# Which of the crystals that contain phosphorus has the minimum direct gap we want

We look for a crystal with a minimum direct gap of 1.799 eV, within 0.080 eV, among 15 crystals that contain phosphorus, calculating one candidate after another with PBE in Quantum ESPRESSO 7.5. Each structure had first been relaxed with PBEsol, a separate method from that used for the calculations themselves.

Each candidate comes with a known mean atomic mass, listed here:

| candidate | structure | mean atomic mass (u) |
|---|---|---|
| GaIn2As2P | Cm | 80 |
| AlGa5P6 | P3m1 | 47 |
| Ca3PCl3 | Pm-3m | 37 |
| Al7GaP8 | R3m | 32 |
| Al5In2P7 | R3m | 42 |
| Al2SbP | P-4m2 | 52 |
| AlInSbP | Pmm2 | 74 |
| K4CdP2 | R-3m | 47 |
| Ga3AsP2 | Cc | 58 |
| Ga5Sb4P | I-4 | 87 |
| CaZn2P2 | P-3m1 | 47 |
| NaCdP | P6_3mc | 55 |
| Al3In2P4N | Cm | 45 |
| Al5SbAs2P2 | I-4m2 | 47 |
| Li3P | P6_3/mmc | 13 |

The choice is guided by what earlier results show for crystals that contain phosphorus: those with a higher mean atomic mass mostly have a smaller minimum direct gap.

We start with AlGa5P6, which gives 1.463 eV. That is too low, so the next candidate should have a lower mean atomic mass: Ca3PCl3, with 37 u. It gives 1.753 eV. This is the crystal being sought, so the search ends here.